This search goes through 12 crystals that contain phosphorus to find a minimum optical phonon frequency of 68 cm⁻¹, within 5 cm⁻¹. We calculate the minimum optical phonon frequency with PBEsol in VASP for one crystal at a time.

The following table collects the volume per atom of the candidates, as earlier calculations give it.

```json
[
  {"candidate": "Si2P2O", "structure": "Cmc2_1", "volume per atom (Å³)": 18.0},
  {"candidate": "GaIn3P4", "structure": "Amm2", "volume per atom (Å³)": 24.0},
  {"candidate": "Al4AsP3", "structure": "R3m", "volume per atom (Å³)": 21.1},
  {"candidate": "BaIn2P2", "structure": "P6_3/mmc", "volume per atom (Å³)": 27.2},
  {"candidate": "BPC2", "structure": "Pmm2", "volume per atom (Å³)": 8.2},
  {"candidate": "Ga4PN3", "structure": "Amm2", "volume per atom (Å³)": 13.4},
  {"candidate": "Ga2BAsP2", "structure": "I-4m2", "volume per atom (Å³)": 17.7},
  {"candidate": "Sr2NiCuP2", "structure": "P-6m2", "volume per atom (Å³)": 19.8},
  {"candidate": "Cu3PSe2S2", "structure": "C2", "volume per atom (Å³)": 18.4},
  {"candidate": "ScZn2PN4", "structure": "I-4", "volume per atom (Å³)": 11.3},
  {"candidate": "GaIn2As2P", "structure": "P-4m2", "volume per atom (Å³)": 25.3},
  {"candidate": "Li2CuP", "structure": "P6_3/mmc", "volume per atom (Å³)": 13.1}
]
```

To choose among the candidates, the search uses what earlier results show for crystals that contain phosphorus, namely that a larger volume per atom mostly comes with a lower minimum optical phonon frequency. For BPC2, the first candidate, the calculated minimum optical phonon frequency is 444 cm⁻¹. Too high, so we pick a crystal with a larger volume per atom, namely BaIn2P2 at 27.2 Å³. It yields 33 cm⁻¹. Joining the last two results by a straight line, we expect the target at a volume per atom of about 25.6 Å³. GaIn2As2P, at 25.3 Å³, lies nearest and gives 40 cm⁻¹. A linear estimate gives a volume per atom of about 17.7 Å³. Ga2BAsP2 comes nearest among the remaining candidates, with 17.7 Å³, and its result is 78 cm⁻¹. From a straight line through the last two results, the target corresponds to a volume per atom of about 19.7 Å³. Of the crystals left, Sr2NiCuP2 (19.8 Å³) fits best and returns 96 cm⁻¹. Sr2NiCuP2 does not follow the rule of thumb: its result lies further from the target, so more than the volume per atom matters. Since the value is too high, we choose Al4AsP3, with a larger volume per atom of 21.1 Å³. The calculation gives 67 cm⁻¹. With this result, the search has found the crystal it needs.